This example asks at which share of Cu replaced by Ag the lattice parameter b of Cu3Rh (Cmmm) equals 7.114 Å, to within 0.040 Å. We answer it by calculations in Quantum ESPRESSO with PBEsol. Calculations are available only at the following settings: 0, 33.3, 66.7 and 100 %.

At 66.7 %, the first calculation gives 7.855 Å. This lies above the target. To learn which way the value moves, we add a run at 100 %, and it gives 8.002 Å. Moving in that direction made things worse, so we try 33.3 % on the opposite side and obtain 7.607 Å. The direction was right, but the step was too small. A run further on, at 0 %, gives 7.112 Å. The search therefore ends after four runs, since the result is within the tolerance. Interpolated between the runs, the value would equal 7.114 Å at about 0.1 %.

All the runs discussed so far appear in the table below, listed in the order they were done.

| share replaced (%) | b (Å) |
|---|---|
| 66.7 | 7.855 |
| 100 | 8.002 |
| 33.3 | 7.607 |
| 0 | 7.112 |